## Finding the biaxial strain in the (0001) plane that gives W4TeSe7 (P3m1) a desired mean nearest-neighbour distance

At which biaxial strain in the (0001) plane does the mean nearest-neighbour distance of W4TeSe7 (P3m1) come to 2.530 Å, within a tolerance of 0.001 Å? To answer this, a series of PBE+D3(BJ) calculations was run in VASP. Calculations are available only at -4.5, -3, -1.5 and 0 %, so the answer can be given only in terms of these settings.

The first run, at 0 %, gives 2.553 Å. The present value is too high. Given that stretching a crystal usually moves its atoms apart, the appropriate step is towards -1.5 %, and the run at that setting returned 2.545 Å. A linear estimate based on the last two runs puts the target near -4.3 %. Since the closest setting available is -4.5 %, the run is made there, with a result of 2.530 Å. This lies within the tolerance of the target, and the search therefore ends here.